### Locating a crystal of required minimum direct gap among crystals that contain germanium

Among 15 crystals that contain germanium we look for a crystal whose minimum direct gap is 2.164 eV to within 0.100 eV. Each candidate is calculated separately with PBEsol, using GPAW. The crystal structures were relaxed beforehand with r2SCAN.

The mean atomic mass of each candidate is known beforehand. The values are:

```
candidate            mean atomic mass (u)
ZrGe2SnO6 (Fm-3m)                   45.12
Si7Ge (Amm2)                        33.65
SiGe5N8 (F-43m)                     35.95
KGe2Br5 (I4/mcm)                    72.98
SiGeO4 (P2_1/c)                     27.45
Sc2GeTe2Se2 (I-4m2)                 82.24
GeO2 (P6_222)                       34.88
HfSi2GeO8 (Pm)                      36.27
SiGeSn2O8 (Pmmm)                    38.84
ZrSi2GeO8 (Pm)                      29.00
Si3Ge3N8 (Imm2)                     29.59
GeSnTeSe (R3m)                      99.48
SiGe (Ama2)                         50.36
GeO2 (P4_12_12)                     34.88
LiGeBO4 (I-4)                       22.05
```

For crystals that contain germanium, earlier results suggest that a higher mean atomic mass usually comes with a smaller minimum direct gap, so the choice follows that trend.

The first candidate is SiGeSn2O8. Its minimum direct gap comes out as 0.878 eV.

This is too low, so a crystal with a lower mean atomic mass is taken next: LiGeBO4, with 22.05 u. It gives 5.161 eV.

Joining the last two results by a straight line gives a mean atomic mass of about 33.80 u for the target. Among those left, Si7Ge is closest, at 33.65 u, and it gives 0.617 eV.

Linear estimate from the last two results: the target should lie at a mean atomic mass near 29.70 u. The closest remaining candidate is Si3Ge3N8, with 29.59 u. Its result is 2.122 eV.

The search ends with Si3Ge3N8, which gives 2.122 eV, close enough to 2.164 eV. This took four runs.